The task is to find the biaxial strain in the (001) plane at which ZrTiN2 (P4/mmm) has an in-plane stress of -6.75 GPa, allowing a deviation of 1.00 GPa. To do so, we perform calculations with MACE-MPA-0 in MACE. The calculations can be carried out only at the following settings: -2.4, -1.2, +1.2 and +2.4 %.

The first run, at -2.4 %, gives -15.15 GPa.

The current value is too low. From physics we expect the following: more stretching needs more tensile stress. Following this, we continue with +1.2 % and obtain 6.03 GPa.

A straight line through the last two results reaches the target at about -1.0 %. The nearest available setting is -1.2 %, which gives -6.95 GPa.

Since this value is close enough to the target of -6.75 GPa, the search is complete. It took three runs.

For reference, every run from the preceding steps is collected in the following table, in the order of execution.

```
strain (%)  in-plane stress (GPa)
-2.4                       -15.15
1.2                          6.03
-1.2                        -6.95
```